**Finding the right share of In replaced by Ga for the Young's modulus of ScInN2 (P3m1)**

You wanted to know what share of In replaced by Ga brings the Young's modulus of ScInN2 (P3m1) to 161.94 GPa, give or take 2.00 GPa. I ran r2SCAN+D3(BJ) calculations in the unnamed code to find out. We can run at 0, 33.3, 66.7 and 100 %, but not at anything in between or beyond those.

Starting at 33.3 %, I obtained 142.18 GPa. Too low, then, though from one point there's no telling which way to go. I therefore did a second run at 100 %, which came out at 166.01 GPa.

The results at 33.3 % and 100 % bracket the target, so I went to 66.7 %, between them, and obtained 155.46 GPa. So the search ends without a match. The target, 161.94 GPa, falls between the results for the neighbouring settings 66.7 % and 100 %, and neither is within the tolerance. The closest result is 166.01 GPa, for 100 %. On a straight line between the two, the target would be met at about 87 %.

Below is a summary of each run mentioned above, kept in the order I ran them.

```
share replaced (%)  Young's modulus (GPa)
33.3                               142.18
100                                166.01
66.7                               155.46
```